This search looked for the pressure at which SO2 (Aea2) had an effective hole mass of 1.66 mₑ, within 0.03 mₑ. All runs used PBEsol+D3(BJ) in GPAW. Structural relaxation had been carried out earlier with HSE06+D3, and the relaxed structures were used as given. Runs could be carried out only at 0, 1.5, 3 and 6 GPa.

At 6 GPa, the first calculation gave 1.39 mₑ.

The first result, obtained at the end of the available range, was too low. Only one direction was left to search, and 3 GPa was tried next. It gave 1.57 mₑ.

The last two runs, joined by a straight line, pointed to about 1.5 GPa. The next run was therefore made at 1.5 GPa, the nearest available setting, and gave 1.73 mₑ.

No setting met the requirement. The neighbouring settings 1.5 GPa and 3 GPa gave results on either side of 1.66 mₑ, and both were outside the tolerance. 1.5 GPa came closest, at 1.73 mₑ, and linear interpolation placed the target at roughly 2.2 GPa.